We want the biaxial strain in the (001) plane at which Hf2GeSnO8 (Immm) has a mean nearest-neighbour distance of 1.9711 Å, to within 0.0020 Å. To find it we run PBE in Quantum ESPRESSO at several settings. Calculations can be done at -2.4, -1.6, -0.8 and 0 %, and at no other setting.

The first run, at 0 %, gives 1.9968 Å. Our last value was too high, and since stretching a crystal usually moves its atoms apart, we know where to look next. The run at -1.6 % gives 1.9721 Å. The result lies within the tolerance, and we stop the search at this point.